PBEsol calculations with VASP 6.6.1 locate the pressure giving Ge3N4 (I-43d) a lattice parameter a of 6.761 Å (tolerance 0.003 Å). Calculations are available only at 0, 2, 4 and 6 GPa.

A first calculation at 0 GPa yields 6.808 Å. The value is too high. Since pressure usually shortens the lattice parameters, the next setting is 4 GPa, which gives 6.761 Å. With this result within tolerance, the search for 6.761 Å ends.